## Finding the biaxial strain in the plane normal to [111] that gives AlRu (CsCl type) a target shortest interatomic distance

The aim is to find the biaxial strain in the plane normal to [111] at which AlRu (CsCl type) has a shortest interatomic distance of 2.576 Å, to within 0.002 Å. Calculations use r2SCAN in the unnamed code. The available settings are 0, +0.42, +0.83, +1.25, +2.08 and +2.5 %. No other settings can be run.

First run: 0 %, giving 2.583 Å.

The starting setting was at the edge of the range, and its value is too high. So the search can only move one way. Next is +0.42 %, with a result of 2.577 Å. That is close enough to 2.576 Å. No further runs are needed.